## Searching among crystals that contain sulfur for a target density

Calculations with optB88-vdW in CP2K are used to identify which of 12 crystals that contain sulfur has a density of 6.1 g/cm³, to within 0.1 g/cm³. They are done one candidate at a time.

The mean atomic mass is already known for each candidate and is listed below.

| candidate | structure | mean atomic mass (u) |
|---|---|---|
| In4TeSeS2 | P3m1 | 91.25 |
| ZnSnS2 | P-6m2 | 62.05 |
| HfSeS | R3m | 96.51 |
| MoSnS4 | Cm | 57.15 |
| NbWSe2S2 | P3m1 | 83.13 |
| HfS2 | fluorite | 80.87 |
| TiS | WC type | 39.96 |
| Sn2TeS | P4/mmm | 99.27 |
| PtMoS4 | P-3m1 | 69.88 |
| Cs2PdPt2S4 | C2/m | 98.96 |
| WSeS | R3m | 98.29 |
| Li2Al2SeS3 | C2 | 30.37 |

In earlier results for crystals that contain sulfur, the mean atomic mass and the density mostly rise together: a higher mean atomic mass goes with a higher density. This is used to select the next candidate.

For HfSeS, taken first, the result is 6.8 g/cm³.

Since the value lies above the target, NbWSe2S2 follows, with its lower mean atomic mass of 83.13 u. It yields 6.7 g/cm³.

The value is above the target, which points to a lower mean atomic mass. Accordingly, HfS2 (mean atomic mass 80.87 u) is calculated and gives 6.7 g/cm³.

Too high. We move to a lower mean atomic mass and take PtMoS4, whose mean atomic mass is 69.88 u. The result is 6.1 g/cm³.

This crystal is therefore the one that was sought, and the search ends here.